## Screening of crystals of space group F222 for a given mean nearest-neighbour distance

Which of 13 crystals of space group F222 reaches a mean nearest-neighbour distance of 2.49 Å, within 0.02 Å? We answer by computing candidates in turn with PET-MAD-S 1.6 in UPET.

The mean atomic mass is already known for every candidate, as listed below.

```
candidate    mean atomic mass (u)
TiWSi4                      57.34
TiVSi2Ge2                   50.04
HfWSi4                      79.11
Cd2CuAuPb2                 149.96
TiVSi4                      35.19
SrYIr4C4                    99.34
ZrTaSi4                     64.09
YTaGa2As2                   93.19
TiSiGe                      49.53
GaIn3Te2Se2                103.42
TiVGe4                      64.89
HfNbGe4                     93.65
TaNbGe4                     94.06
```

Among crystals of space group F222, those with a higher mean atomic mass mostly have a larger mean nearest-neighbour distance, according to earlier results. The search uses this trend. Our first candidate, HfNbGe4, yields 2.67 Å. Since the value is above the target, we try ZrTaSi4, with a lower mean atomic mass of 64.09 u. This gives 2.59 Å. The value lies above the target, so we move to a lower mean atomic mass. TiSiGe has 49.53 u and gives 2.57 Å. The result is too high. We therefore pick a crystal with a lower mean atomic mass: TiVSi4, at 35.19 u. It gives 2.49 Å. This crystal is therefore the one sought, and the search ends.